Biaxial strain in the (111) plane as a handle on the static permittivity of Ba2ZrPbO6 (Fm-3m)

Let's find, for Ba2ZrPbO6 (Fm-3m), the biaxial strain in the (111) plane at which the static permittivity is 68.65, allowing 1.00 either way. The calculations are done with PBEsol in VASP. Here the choice is fixed in advance: a run is possible at -2, -1, 0, +1 and +2 % and at no other setting.

The first run, at 0 %, gives 48.88. That's too low, and from one run we can't tell which way to move, so the next run is at +2 %. It gives 68.22. So we are within the tolerance of the target and can stop here.